To find a crystal among 9 crystals that contain strontium with an elastic constant C11 of 301.33 GPa (within 9.00 GPa), I calculated candidates one at a time using MACE-MPA-0+D3(BJ) in MACE 0.3.16.

Based on earlier calculations, the candidates have the following formation energy:

| candidate | formation energy (eV/atom) |
|---|---|
| SrCa2S3 (P-3m1) | -2.3216 |
| Sr4Sb2O (I4/mmm) | -1.6825 |
| SrTi2B2O7 (R32) | -2.8109 |
| BaSr2Ti4PbO12 (P4/mmm) | -3.1539 |
| Sr2SiO4 (I4/mmm) | -3.0987 |
| SrCa2Se3 (P-3m1) | -2.1296 |
| SrCa2Te3 (P-3m1) | -1.7197 |
| Sr3ZrTi2O9 (P-3m1) | -3.3980 |
| Sr2ZrPbO6 (Fm-3m) | -2.6538 |

Among crystals that contain strontium, a higher formation energy mostly goes with a lower elastic constant C11, at least in earlier results. That is a useful guide here.

Starting with Sr4Sb2O, the result is 91.22 GPa.

To bring the value up, SrTi2B2O7 is next, as its formation energy is lower (-2.8109 eV/atom). The result is 92.80 GPa.

The value falls short, so the choice falls on Sr3ZrTi2O9, which has a lower formation energy of -3.3980 eV/atom. It gives 304.28 GPa.

With that, the search is over, since this crystal meets the target within tolerance.